# On finding a specified longitudinal speed of sound among crystals that contain phosphorus

This section searches 13 crystals that contain phosphorus for a longitudinal speed of sound of 5.9 km/s within 0.1 km/s, calculating one candidate at a time with PBE in the unnamed code. The following table lists the candidates together with their volume per atom, taken from earlier calculations.

| candidate | structure | volume per atom (Å³) |
|---|---|---|
| Ga4SbAs2P | P-42m | 24.46 |
| In6SbAs3P2 | Cm | 29.55 |
| BPO4 | I-4 | 11.00 |
| AlGa3P4 | P-4m2 | 20.88 |
| GaInP2 | Cm | 23.52 |
| In4SbAsP2 | Amm2 | 29.61 |
| ZnCdP4 | F222 | 20.87 |
| In3BAs2P2 | R3m | 24.12 |
| Ga4In2As3P3 | Cm | 23.98 |
| Cd2Sn2As3P | C2 | 28.56 |
| Ga2In2AsP3 | Cmm2 | 24.26 |
| OsAsP | Pmn2_1 | 16.14 |
| InP | zinc blende | 26.45 |

Within crystals that contain phosphorus, those with a larger volume per atom have in earlier results mostly shown a lower longitudinal speed of sound. The next candidate is chosen with this in mind.

For Ga4In2As3P3, the first candidate, the calculation gives 4.9 km/s. The result falls short of the target. The next candidate is therefore ZnCdP4, whose volume per atom is smaller at 20.87 Å³. Its result is 4.8 km/s. Against the expected tendency, ZnCdP4 lies further from the target than the previous candidate. The volume per atom is thus not the only factor, and the search goes on. Since the value is too low, the search moves to a smaller volume per atom and takes OsAsP (16.14 Å³), which yields 6.0 km/s. This is the crystal that was looked for, and the search stops here.